## ZnS (wurtzite): the pressure needed for a wanted elastic constant C13

At which pressure does the elastic constant C13 of ZnS (wurtzite) reach 53.46 GPa, within 2.00 GPa? I answer this with PBEsol calculations in VASP. Available settings: 0, 2.5, 5 and 10 GPa. Calculations at other settings are not possible.

My first run is at 0 GPa. It gives 46.74 GPa. My first run used the setting at one end of the range, and its result came out too low. That leaves only settings on one side, so I ran 2.5 GPa next, which gives 57.55 GPa. The search ends without a match. Results for 0 GPa and 2.5 GPa, adjacent settings, fall on either side of 53.46 GPa, and both are outside the tolerance. 2.5 GPa comes closest at 57.55 GPa. Interpolating linearly between them, I estimate the target setting at about 1.6 GPa.